To find which of 10 crystals of space group P2/m has a Young's modulus of 153.14 GPa, within 7.00 GPa, we run SevenNet-0 calculations in SevenNet on one candidate at a time. We start from the volume per atom values of the candidates, which come from earlier calculations:

\begin{tabular}{lr}
\hline
candidate & volume per atom (Å³) \\
\hline
Ti3TaAl6Ni2 & 15.010 \\
Co3Ni4Ag & 11.740 \\
CrMo3N4 & 9.792 \\
Mg2ZnCd3Se6 & 23.069 \\
TaNb3Se8 & 23.514 \\
TaNb3O8 & 12.206 \\
TaNb3S8 & 20.882 \\
Ni3Ag3Au2Sn4 & 18.007 \\
Pb6SeS5 & 27.607 \\
WGe2SnO8 & 11.105 \\
\hline
\end{tabular}

Among crystals of space group P2/m, a larger volume per atom mostly goes with a lower Young's modulus, according to earlier results. This helps us choose.

1. The first candidate is Ni3Ag3Au2Sn4, with a Young's modulus of 29.45 GPa.
2. That is too low, so the next crystal should have a smaller volume per atom: CrMo3N4, with 9.792 Å³. It gives 350.62 GPa.
3. Draw a straight line through the last two results: it reaches the target at a volume per atom of about 14.843 Å³. Among those left, Ti3TaAl6Ni2 with 15.010 Å³ is nearest. Its result is 86.23 GPa.
4. A straight line through the last two results puts the target at a volume per atom of about 13.689 Å³. Of the crystals left, TaNb3O8 (12.206 Å³) comes nearest, and it gives 180.90 GPa.

The search ends here without a match. From the results so far and the search rule, the crystal we want should have a volume per atom between 12.206 Å³ and 15.010 Å³, but none of the untried candidates falls in that range. The closest result was that of TaNb3O8, at 180.90 GPa.